# Search among point defects in crystals that contain tungsten for a target change in volume per atom

The aim is to find, among 14 point defects in crystals that contain tungsten, one with a change in volume per atom of −0.902 % within 0.070 %. Candidates are calculated one at a time with PET-OMat-S+D3(BJ) in UPET 0.3.1.

Values of distance to the site's neighbours from prior calculations are available for all candidates:

```
candidate   crystal structure                                                                 defect  mean distance to neighbours (Å)
WMoS4                   P-6m2                                             Sc-doped, cell of 24 atoms                            2.477
W4Se7S                   P3m1                                             Br-doped, cell of 36 atoms                            2.608
W4TeSe7                  P3m1                                             Sb-doped, cell of 36 atoms                            2.745
WTeS                    P-3m1  As-doped, −2.25% biaxial strain in the (0001) plane, cell of 24 atoms                            2.583
W4Te2Se3S3               P3m1                                             Cl-doped, cell of 36 atoms                            2.450
WMo2Se3S3                  Cm                                                                16.7% P                            2.453
W2SeS3                   P3m1                                             Cl-doped, cell of 24 atoms                            2.474
W2Mo2Se7S                  Cm                                              P-doped, cell of 24 atoms                            2.439
W2Se3S                   P3m1                                             Bi-doped, cell of 24 atoms                            2.829
WSeS                     C2/m                                             Br-doped, cell of 24 atoms                            2.592
WMoTe2S2                 P3m1                                             Cl-doped, cell of 24 atoms                            2.481
WMoTe2Se2                P3m1                                              I-doped, cell of 24 atoms                            2.729
WMo3Se3S5                  Pm                                             Cl-doped, cell of 24 atoms                            2.481
W4SeS7                     Cm                                              P-doped, cell of 24 atoms                            2.447
```

Within point defects in crystals that contain tungsten, earlier data show that crystals with a larger distance to the site's neighbours mostly also have a larger change in volume per atom. This is used to direct the search.

Starting with Sb-doped W4TeSe7, the result is 0.743 %. The result exceeds the target, so the search turns to a smaller distance to the site's neighbours. With As-doped WTeS, whose distance to the site's neighbours is 2.583 Å, the value is −0.524 %. Since the result is too high, Cl-doped WMoTe2S2 is chosen next for its smaller distance to the site's neighbours of 2.481 Å. The result is 0.698 %. With Cl-doped WMoTe2S2, the value moved the wrong way, despite the guide. The distance to the site's neighbours does not account for everything, and further candidates are calculated. As the value is above the target, P-doped W2Mo2Se7S is tried next, having a smaller distance to the site's neighbours (2.439 Å). It yields −0.943 %. This matches the target of −0.902 % within the tolerance, so the search is complete.